Tuning the in-plane stress of Nb5C2N3 (R-3m) by biaxial strain in the (10-10) plane

At which biaxial strain in the (10-10) plane does the in-plane stress of Nb5C2N3 (R-3m) come to 3.75 GPa, within 0.30 GPa? Calculations with PET-MAD-S 1.6, run in UPET, are used to settle this. The available settings are -1, -0.5, +0.5 and +1 %, and runs at any other setting are not possible.

A first calculation at -0.5 % yields -1.49 GPa. The value obtained so far is too low. Because more stretching needs more tensile stress, the search moves to +0.5 %, which gives 1.82 GPa. A linear estimate based on the last two runs gives about +1.08 %, and the run at the nearest available setting, +1 %, results in 3.57 GPa. The result is within the tolerance, so the workflow accepts it and stops the search.